Task: find the biaxial strain in the (010) plane at which the minimum direct gap of Si2GeSnO8 (Imm2) reaches 2.89 eV, within 0.06 eV. We answer this with PBEsol calculations in the unnamed code. The available settings are -2, -1, 0, +1 and +2 %. No other values can be used.

At 0 %, the first run gives 2.60 eV. The result is below the target. To find the direction, we run at +1 %. This gives 2.31 eV. A straight line through the last two points crosses the target near -1.0 %. The closest setting we can run is -1 %. It gives 2.89 eV. This is within the tolerance, so the search ends.